At which strain along [0001] under uniaxial stress does the uniaxial stress of HfSiC2 (R3m) reach -4.8 GPa within 0.4 GPa? Determined by calculations with MACE-MPA-0 in MACE. Runs are possible only at -2, -1, +1 and +2 %.

At +1 % the value is 2.1 GPa. It is known that more stretching needs more tensile stress. With the value too high, this favours -1 %, which gives -2.3 GPa.

The last two runs, joined by a straight line, put the target near -2.1 %. At -2 %, the closest setting available: -4.8 GPa. The search is complete after three runs, as this result lies within tolerance.